# Finding the biaxial strain in the (001) plane that gives Ti5TlS8 (C2/m) the wanted strain normal to the plane

The question addressed here is at which biaxial strain in the (001) plane the strain normal to the plane of Ti5TlS8 (C2/m) reaches −1.16 %, within 0.20 %, and calculations with VASP at the r2SCAN level are used to answer it. Calculations are available only at -2.4, -1.2, +1.2 and +2.4 %, so the answer has to be drawn from these settings.

The first run, at −2.4 %, gives 2.07 %. The result so far was too high, and since a crystal that is stretched in a plane usually gets thinner across it, the next run used −1.2 %, which gave 1.09 %. The last two results, joined by a straight line, point to a setting of about +1.6 %. The nearest one, +1.2 %, gives −1.16 %. This lies within the tolerance, and the search ended there.